## Finding the share of Sr replaced by Ca that sets the refractive index of SrSe (rock salt)

Worked exercise: using PBEsol in Quantum ESPRESSO, determine the share of Sr replaced by Ca for which the refractive index of SrSe (rock salt) equals 2.39 to within 0.01. Only the settings 0, 25, 75 and 100 % can be computed. Intermediate values are not available.

At 100 % the calculation gives 2.42. The opening run, at an extreme setting, gave too high a value. That leaves settings on a single side. Next is 25 %, with a result of 2.35.

Drawing a straight line through the two most recent results, we expect the target near 68 %. We therefore run at 75 %, the closest setting to hand, and obtain 2.40. That result is close enough to the target of 2.39, and the search ends after three runs.